### Tuning the volume per atom of AlP (zinc blende) by biaxial strain in the (110) plane

The aim is to find the biaxial strain in the (110) plane that gives AlP (zinc blende) a volume per atom of 20.1 Å³, to within 0.1 Å³. Runs with TPSS in VASP 6.6.1 settle the question. Runs are available only at the following settings: -2.4, -1.2, 0, +1.2 and +2.4 %.

A first run at 0 % yields 20.7 Å³. The value so far is too high. Since stretching a crystal usually gives it more volume, the next setting to try is -2.4 %, and it gives 20.0 Å³. This is close enough to 20.1 Å³, so no further runs are needed.